Controlling the volume per atom of IrRu5 (R32) with the strain along [11-20] under uniaxial stress

For IrRu5 (R32), we look for the strain along [11-20] under uniaxial stress that brings the volume per atom to 13.47 Å³, allowing a tolerance of 0.01 Å³. Each run is a vdW-DF-C09 calculation in SIESTA 5.4.2. Calculations can be run only at the settings -3, -2, -1 and 0 %.

We begin at 0 %, which gives 13.53 Å³. The result is too high. Physics helps with the next choice here: stretching a crystal usually gives it more volume. Following this, we move to -2 %, which gives 13.39 Å³. Fitting a straight line to the last two points, we expect the target at roughly -0.9 %. The closest available choice, -1 %, yields 13.46 Å³. Since this falls within the tolerance, the search ends after three runs.

For reference, here are all of these runs again, in the order in which they were made.

| strain (%) | volume per atom (Å³) |
|---|---|
| 0 | 13.53 |
| -2 | 13.39 |
| -1 | 13.46 |